For TiCrP (P-62m), we search for the pressure that gives a density of 6.18 g/cm³, within 0.02 g/cm³. Each run uses r2SCAN in VASP. We pick the answer from 0, 5, 10, 15 and 20 GPa, because those are the only settings we can run.

Starting at 10 GPa, we obtain 5.97 g/cm³. The current value is too low. Physics tells us that pressure raises the density. On that basis we pick 20 GPa next and get 6.19 g/cm³. That is within the tolerance, so no further runs are needed. Interpolation between the runs places an exact 6.18 g/cm³ at roughly 19.55 GPa.